**The band gap across crystals that contain zinc and the search for a desired value**

There are 15 crystals that contain zinc to choose from, and the aim is a band gap of 1.253 eV, within 0.080 eV. Each candidate's band gap is computed separately at the AM05 level in SIESTA 5.4.2. The candidates, together with their mean atomic mass, already known, are set out below.

```
candidate  structure  mean atomic mass (u)
MnZnS2            Cm                    46
ZnBeO2          P3m1                    27
Li3ZnAg4       Im-3m                    65
ZnSnO3           R-3                    46
Zn4SiGeO8       P3m1                    35
Zn3GaN         Pm-3m                    56
Zn4SiS6           Cc                    44
ZnSnTe2       P6_3mc                   110
MgZnSeS          R3m                    50
ZnAu       CsCl type                   131
HgZnTe2       P6_3mc                   130
MgZnTe2         P3m1                    86
ZnAu            R-3m                   131
CaZnTe2        P-31m                    90
Zn4SO3         Pm-3m                    43
```

In earlier results for crystals that contain zinc, the mean atomic masses and band gaps have mostly moved in opposite directions, a higher mean atomic mass usually meaning a smaller band gap. The selection follows this pattern.

The calculation for ZnSnTe2, the first candidate, yields 0.364 eV. To raise the result, a candidate with a lower mean atomic mass is needed, and Li3ZnAg4 (65 u) is calculated next, giving 0.000 eV. With Li3ZnAg4, the value has moved in the wrong direction, so factors other than the mean atomic mass must play a part. The search goes on. The next candidate, ZnBeO2, has a lower mean atomic mass, namely 27 u, since the last result was too low. Its value is 2.259 eV. On a linear estimate from the last two results, the target corresponds to a mean atomic mass of roughly 44 u. The closest remaining candidate is Zn4SiS6, at 44 u, which yields 1.708 eV. A linear estimate places the target at a mean atomic mass of about 58 u, and the remaining candidate nearest to it is Zn3GaN, whose mean atomic mass is 56 u. Its result is 0.000 eV. As the result falls short of the target, the next candidate should have a lower mean atomic mass. MnZnS2, with 46 u, yields 1.236 eV. This is the crystal that was sought, and the search ends after six runs.